## The minimum direct gap of crystals that contain rubidium and a search for a set value

There are 10 crystals that contain rubidium to choose from. We want one with a minimum direct gap of 3.0 eV, give or take 0.2 eV. We calculate one candidate at a time with mBJ in VASP. The structures used here come from an earlier relaxation with PBEsol. Below is the known mean atomic mass for each candidate.

```
candidate	structure	mean atomic mass (u)
Rb2HgSnTe4	I-42m	125
Rb2PtC2	P-3m1	78
Rb2PtTe2	Immm	124
RbNaSeO4	P-3m1	36
Rb2S	P6_3/mmc	68
RbH	rock salt	43
RbLaO2	R-3m	64
RbLiF2	C2/c	33
RbNaI2O8	R-3m	41
Rb2GaInSe4	I-42m	84
```

The choice was guided by earlier results for crystals that contain rubidium. In that group, those with a higher mean atomic mass mostly have a smaller minimum direct gap.

The search begins with RbLaO2. Its minimum direct gap is 5.0 eV. The result is above the target. The next candidate should have a higher mean atomic mass. We choose Rb2GaInSe4, at 84 u. It gives 3.0 eV. That matches the target of 3.0 eV within the tolerance. The search ends with this crystal.